# Which of the crystals that contain scandium has the wanted volume per atom

Which of 15 crystals that contain scandium has a volume per atom of 11.684 Å³, within 0.400 Å³? We calculate the volume per atom one candidate at a time with PET-OMat-S in UPET 0.3.1.

We already have the mean atomic mass for each crystal, listed below.

| candidate | structure | mean atomic mass (u) |
|---|---|---|
| Sc4As3P | Pm-3m | 54.4 |
| ScNbAl2Sb2 | F222 | 72.6 |
| Sc3Ga2InN6 | Cm | 39.4 |
| Sc2InBiN4 | P4/mmm | 58.7 |
| Sc2ZnSnO6 | P-6m2 | 37.0 |
| Sc2Al2InN5 | Imm2 | 32.9 |
| YScGaN3 | Cmmm | 40.9 |
| ScGaSb2 | C222_1 | 89.5 |
| Sc4Au4Ge3Sn | P-43m | 108.7 |
| ScAl2 | cubic Laves | 33.0 |
| Sc5Al2N7 | C2/m | 26.9 |
| Sc3TlC | Pm-3m | 70.3 |
| Y2ScAl3N6 | Pmmm | 32.3 |
| ScAuO2 | R-3m | 68.5 |
| Sc3FeC4 | Immm | 29.8 |

For crystals that contain scandium, those with a higher mean atomic mass mostly have a larger volume per atom. We use this to choose the next candidate.

First candidate: Sc3FeC4, with 11.197 Å³.

That falls short. A higher mean atomic mass should help, so we take Y2ScAl3N6 with 32.3 u. It yields 11.531 Å³.

This crystal fits, and the search is done after two runs.